### The band gap of BaSrO2 (P4/mmm) as a function of pressure

For BaSrO2 (P4/mmm), we seek the pressure giving a band gap of 1.96 eV, with a tolerance of 0.02 eV, from AM05 calculations carried out in ABINIT. Calculations are available only at 0, 3, 6 and 12 GPa.

The calculation at 0 GPa, the starting point, gives 2.14 eV. The first run sat at the edge of the available settings and exceeded the target. The search therefore moved inward to 6 GPa, where the result was 1.89 eV. Drawing a straight line through the last two results gives about 4.3 GPa for the target. At 3 GPa, the nearest setting available, the result is 2.01 eV. Although 1.96 eV falls between the results for the adjacent settings 3 GPa and 6 GPa, neither lies within the tolerance. The closest result is 2.01 eV, from 3 GPa. A linear estimate between the two places the target at about 4.2 GPa.

The table below lists every run described above, in chronological order.

```
pressure (GPa),band gap (eV)
0,2.14
6,1.89
3,2.01
```